## Looking through films that contain indium for the target band gap

Task: among 10 films that contain indium, locate one whose band gap lies within 0.060 eV of 0.311 eV. Each candidate gets its own PBEsol calculation in Quantum ESPRESSO 7.5. For each candidate, the mean nearest-neighbour distance is already known from earlier calculations. The table collects these values.

```
candidate	crystal structure	film	mean nearest-neighbour distance (Å)
ScInN2(010)	Pna2_1	7.0 Å	2.04
InAs(110)	zinc blende	8.6 Å	2.62
ScAl2In3N6(010)	C2/m	4.7 Å	2.08
Mg4InSb(11-20)	R-3m	7.1 Å	2.88
In3SbAs2(110)	–	13 Å, Sb at the surface	2.64
LaInO3(100)	Pnma	11.9 Å	2.17
InAgAu(11-20)	R3m	4.7 Å	2.74
InCd2CuS4(100)	I-42m	14.1 Å	2.37
GaInAs2(100)	Pmn2_1	8.3 Å	2.49
In5Sb3P2(100)	Imm2	8.9 Å	2.62
```

For films that contain indium, earlier results link a larger mean nearest-neighbour distance to a smaller band gap in most cases. That guides which candidate comes next. We start with InAgAu(11-20) and get 0.000 eV. Below target, so a smaller mean nearest-neighbour distance is next: InAs(110) (2.62 Å) gives 0.834 eV. From the last two results, a straight line places the target at a mean nearest-neighbour distance of about 2.70 Å. In3SbAs2(110), with 2.64 Å, lies closest and yields 0.300 eV. This is the crystal we want, and the search ends.